The aim was to find the pressure at which La2ScAlO6 (P4/mmm) has a volume per atom of 12.18 Å³, to within 0.03 Å³, using PBE calculations in VASP. The available runs are restricted to 0, 2, 4 and 8 GPa, and intermediate settings were not computed.

At 8 GPa, the starting point, the result is 11.81 Å³.

So far the result is too low. Because pressure lowers the volume per atom, the search continued with 2 GPa and obtained 12.19 Å³.

This lies within the tolerance around the target of 12.18 Å³, so the search ends after two runs.